Calculations with VASP at the PBE level are employed to determine the biaxial strain in the (001) plane at which the band gap of AlIn3As2P2 (Pmm2) equals 0.34 eV within 0.01 eV. It should be kept in mind that the available settings are limited to -3, -1.5, 0, +1.5 and +3 %.

The first run, at 0 %, gives 0.37 eV.

This value is too high, and since a single run cannot show which direction to take, a second run is made at +3 %, giving 0.29 eV.

A linear estimate based on the two latest runs gives roughly +1.1 %, and the calculation at the closest available setting, +1.5 %, returns 0.34 eV.

This lies within the tolerance, and the search ended there.

Taken together, these calculations are summarized below in the order in which they were made.

| strain (%) | band gap (eV) |
|---|---|
| 0 | 0.37 |
| 3 | 0.29 |
| 1.5 | 0.34 |